The target is a surface energy of 0.7 J/m², within 0.1 J/m². There are 11 films with (10-10) faces to choose from. Candidates are calculated one by one, using PET-OMAD-S+D3(BJ) in UPET 0.3.1. Each candidate's mean nearest-neighbour distance comes from an earlier calculation. The table gathers these values.

\begin{tabular}{lrrr}
\hline
candidate & crystal structure & film & mean nearest-neighbour distance (Å) \\
\hline
GaN(10-10) & wurtzite & 5.5 Å & 1.84 \\
GaAlN2(10-10) & R-3m & 3.4 Å & 1.91 \\
InAs(10-10) & wurtzite & 14.9 Å & 2.59 \\
Al6SbAs3P2(10-10) & P31m & 6.0 Å & 2.38 \\
Mg2ZnO3(10-10) & P-3m1 & 10.4 Å & 1.99 \\
ZnO(10-10) & wurtzite & 8.4 Å & 1.90 \\
AlP(10-10) & wurtzite & 16.6 Å & 2.32 \\
InCuO2(10-10) & R-3m & 5.7 Å & 1.86 \\
ScGaN2(10-10) & R-3m & 3.6 Å & 1.98 \\
AlGa5N6(10-10) & P31m & 4.8 Å & 1.86 \\
GaAs(10-10) & wurtzite & 3.4 Å & 2.40 \\
\hline
\end{tabular}

Earlier results for films with (10-10) faces show a trend. Those with a larger mean nearest-neighbour distance mostly have a lower surface energy. This guides the choice. Start with ScGaN2(10-10). The calculation gives 2.3 J/m². Too high. The next candidate needs a larger mean nearest-neighbour distance. That is InAs(10-10), at 2.59 Å. Its result is 0.7 J/m². This is the crystal we were looking for.